# Finding a crystal with a set effective electron mass among crystals that contain cadmium

This search runs through 9 crystals that contain cadmium one by one. It stops at an effective electron mass of 0.419 mₑ, within 0.010 mₑ. All calculations use PBE in SIESTA. The minimum direct gap of every candidate is known from earlier calculations. It is listed below.

```
candidate           structure  minimum direct gap (eV)
CsCdF3       cubic perovskite                     4.11
CdBi2S4                 I-42d                     1.36
TaCd2BiO6                 R-3                     2.01
Y2CdS4                  I-42d                     1.68
Zn3CdO4                    Pm                     0.43
K4CdP2                   R-3m                     1.00
Mg2ZnCdO4                Amm2                     1.53
Mg2Cd2HgSe5              P3m1                     0.50
CdF2                   rutile                     2.95
```

The choice is guided by earlier results for crystals that contain cadmium. There, a larger minimum direct gap usually means a larger effective electron mass.

The search starts with Mg2Cd2HgSe5. The result is 0.087 mₑ. That is too low. The next candidate has a larger minimum direct gap: CdF2, at 2.95 eV. It gives 0.421 mₑ. This crystal meets the target of 0.419 mₑ. The search stops.